# Screening sheets that contain hafnium for a wanted ionisation energy

We have 12 sheets that contain hafnium and want the one whose ionisation energy is 5.15 eV, within 0.06 eV. Each candidate gets its own PBE calculation in VASP 6.6.1, one after another.

Here is the mean nearest-neighbour distance for each candidate, taken from earlier calculations:

```
candidate    mean nearest-neighbour distance (Å)
HfSe2                                     2.6848
Hf2SeS3                                   2.5695
ZrHf3S8                                   2.5523
HfSn2S6                                   2.5741
ZrHfSeS5                                  2.3849
HfNCl                                     2.3297
Hf3TeSe4S                                 2.6449
ZrHf2TeS5                                 2.5792
ZrHf2TeSe5                                2.7024
ZrHf3Te4Se4                               2.7528
ZrHf2S6                                   2.5542
Hf3Se2S4                                  2.5728
```

We lean on earlier results for sheets that contain hafnium here, which show that those with a larger mean nearest-neighbour distance mostly have a lower ionisation energy. First up is HfSe2, which gives 5.57 eV. The value lies above the target. A crystal with a larger mean nearest-neighbour distance should help, so ZrHf3Te4Se4 (2.7528 Å) is next, giving 4.79 eV. The linear estimate from the last two results is a mean nearest-neighbour distance of about 2.7214 Å. Of those left, ZrHf2TeSe5 is nearest, with 2.7024 Å, and it comes out at 5.11 eV. So this is the crystal we were looking for.